The task is to find, among 10 crystals of space group Cmc2_1, a crystal whose shear modulus is 23.6 GPa, to within 4.0 GPa. Each candidate is calculated in turn with PET-MAD-S 1.6 in UPET 0.3.1. For each candidate, the volume per atom is known from earlier calculations:

```
candidate	volume per atom (Å³)
Si3Ge2C	16.750
Ba2YScSe5	29.859
ZrW2N3	10.782
Ga3As2N	18.152
In2BN3	11.319
Mg2AsN3	11.993
K2SeS2	28.114
KYCdAs2	26.852
CsKSe3	34.947
WAs2	17.201
```

Among crystals of space group Cmc2_1, earlier results show a general pattern: where the volume per atom is larger, the shear modulus is mostly lower. This helps guide the search. First we calculate Ga3As2N and obtain 55.5 GPa. Too high. KYCdAs2, with a larger volume per atom of 26.852 Å³, comes next. It yields 24.4 GPa. This matches the target within the tolerance, so this crystal is the one we were looking for.